Sought here is the biaxial strain in the (010) plane at which SnSiO4 (P2_1) attains a density of 4.315 g/cm³, within 0.006 g/cm³, as calculated with PBEsol in SIESTA 5.4.2. For this search, the permitted settings are -1.5, -1, -0.5 and 0 % and no others.

The first run, at 0 %, gives 4.203 g/cm³.
Because stretching a crystal usually lowers its density, a value that is too low calls for a move toward -0.5 %. The run there gives 4.242 g/cm³.
A straight line through the last two runs reaches the target at about -1.44 %. The nearest available setting is -1.5 %, which gives 4.315 g/cm³.
That is close enough to 4.315 g/cm³, so the search stops after three runs.